Which of the crystals that contain lead has the wanted bulk modulus

The task: find, among 12 crystals that contain lead, a crystal whose bulk modulus equals 68.7 GPa to within 2.0 GPa. PET-OMAD-S calculations in UPET 0.3.1 handle one candidate at a time. We start from the volume per atom of the candidates, which earlier calculations provide and the following table shows.

```
candidate     structure  volume per atom (Å³)
Ti2CdPb            Imma                  18.9
Sn2Pb2Se3S       I4/mmm                  26.7
Si4GeSn2PbC4         Cm                  16.9
SnPbS4              I-4                  27.5
SiPb3             P-4m2                  35.3
Si3SnPbC3          Pmm2                  15.0
Pb8Te7S            Pmmm                  32.5
SrMo2PbO8           I-4                  14.5
Li2GaPb          P4/mmm                  18.5
Sn2Pb2TeSeS2         Pm                  28.0
LiPb          CsCl type                  21.6
SnPbTeSe            R3m                  29.7
```

Among crystals that contain lead, a larger volume per atom mostly goes with a lower bulk modulus, according to earlier results. This guides our choice of candidates.

The search begins with Si4GeSn2PbC4 and obtains 56.9 GPa. That is too low, so we take a crystal with a smaller volume per atom: SrMo2PbO8, with 14.5 Å³. It gives 69.3 GPa. The answer is SrMo2PbO8: its value of 69.3 GPa meets the target of 68.7 GPa after two runs.